The task is to determine the pressure that brings the exciton binding energy of H3SeC4 (P2_1/c) to 0.62 eV ± 0.01 eV, by calculations with HSE06+BSE in VASP. The crystal structures were relaxed beforehand with HSE06+D3. The accessible settings are limited to 0, 1, 2, 3 and 4 GPa.

The search begins at 0 GPa, which gives 0.85 eV. A value too high at the extreme setting leaves settings on one side only. Of these, 1 GPa comes next. Its result is 0.75 eV.

By a linear estimate from the two most recent runs, the target lies at about 2.3 GPa. At 2 GPa, the nearest available setting, the result is 0.68 eV. A straight line through the last two runs reaches the target at about 2.9 GPa. The nearest available setting is 3 GPa, which gives 0.62 eV. The target was 0.62 eV. This result is within the tolerance, so no further run is needed.

Below, the same runs appear in tabular form, earliest first.

| pressure (GPa) | binding energy of the lowest direct exciton (eV) |
|---|---|
| 0 | 0.85 |
| 1 | 0.75 |
| 2 | 0.68 |
| 3 | 0.62 |